Selecting from crystals of space group P1 by maximum atomic spin moment

Among 12 crystals of space group P1, we look for a maximum atomic spin moment of 2.888 μB within 0.040 μB, computing each candidate with PBEsol in the unnamed plane-wave code.

Earlier calculations give the mean nearest-neighbour distance for every candidate, as the following table shows.

| candidate | mean nearest-neighbour distance (Å) |
|---|---|
| TiV7O16 | 1.8297 |
| GaFe2AgTe4 | 2.5752 |
| HfMn3Fe3Si5Ge | 2.4106 |
| Al3Co8Si5 | 2.2948 |
| Co6PtRh4Ir | 2.5274 |
| CoCuAgRh | 2.5140 |
| Ti5V3O16 | 1.8505 |
| CoCu2Ag2Rh3 | 2.5410 |
| HfMn3Fe3Si4Ge2 | 2.4163 |
| Ti2NbVO8 | 1.9214 |
| Co3Cu2Ag2Rh | 2.4855 |
| HfTiV2O8 | 1.8657 |

The choice follows a trend seen in earlier results for crystals of space group P1. Those with a larger mean nearest-neighbour distance mostly also have a larger maximum atomic spin moment.

For HfMn3Fe3Si4Ge2, the first candidate, we obtain a maximum atomic spin moment of 1.557 μB. To raise the result, we pick GaFe2AgTe4, whose mean nearest-neighbour distance is larger at 2.5752 Å. The calculation gives 2.910 μB. The value meets the target of 2.888 μB within the tolerance, so this crystal is the one we want.